### Tuning the lattice parameter b of PdPtSe2S2 (single layer) by share of S replaced by Te

At which share of S replaced by Te does the lattice parameter b of PdPtSe2S2 (single layer) come to 6.13 Å, within 0.02 Å? Calculations with r2SCAN in VASP answer this. Runs are available only at the following settings: 0, 25, 50, 75 and 100 %.

The first calculation is done at 50 % and comes out at 5.89 Å.

That is too low. One run does not show which way to go, so a second run follows at 0 %. It gives 5.70 Å.

That moved away from the target. The next run therefore goes to the other side, to 75 %, and gives 6.00 Å.

That moved in the right direction, though not far enough. The next run, at 100 %, gives 6.12 Å.

This is close enough to 6.13 Å, so no further runs are needed.